# Setting the c-axis product of resistivity and mean free path of Be (hcp) by varying the strain along [0001] under uniaxial stress

Which strain along [0001] under uniaxial stress gives Be (hcp) a c-axis product of resistivity and mean free path of 25.7 ×10⁻¹⁶ Ω m², within 0.3 ×10⁻¹⁶ Ω m²? We address this with optB88-vdW calculations in VASP. Calculations are available only at -2.4, -1.2, 0, +1.2 and +2.4 %.

The initial setting is +2.4 %. It yields 28.2 ×10⁻¹⁶ Ω m². A value that is too high results from the first, extreme setting. Only the settings on one side stay in play. 0 % follows and gives 25.7 ×10⁻¹⁶ Ω m². It matches 25.7 ×10⁻¹⁶ Ω m² within the tolerance. The search ends after two runs.